At which biaxial strain in the (0001) plane does the strain normal to the plane of TiFeO3 (R3c) come to -0.654 %, within a tolerance of 0.100 %? To answer this, a series of MACE-MPA-0 calculations was run in MACE. Calculations are available only at -1, -0.5, +0.5 and +1 %, so the answer can be given only in terms of these settings.

The first run, at -1 %, gives 1.424 %. The value obtained so far is too high, and since a crystal that is stretched in a plane usually gets thinner across it, the next run was placed at +0.5 %, which gave -0.646 %. This lies within the tolerance of the target, and the search therefore ends here.